# A search over the biaxial strain in the plane normal to [001] for a chosen pressure of Ir (fcc)

The question here is which biaxial strain in the plane normal to [001] brings the pressure of Ir (fcc) to -15.0 GPa within 1.0 GPa, and we address it with r2SCAN in the unnamed plane-wave code. Because the runs could be performed only at -1.12, -0.71, +1.7, +3.81, +4.79 and +4.86 %, the search for the wanted value is restricted to these settings.

The first run, at -1.12 %, gives 5.5 GPa.

The value so far was too high. Because stretching a crystal lowers the pressure in it, the next run used +1.7 %, which gave -7.2 GPa.

Drawing a straight line through the last two results places the target near +3.432 %. The run at +3.81 %, the nearest possible setting, gives -14.4 GPa.

That is close enough to the target of -15.0 GPa, and the search is complete after three runs.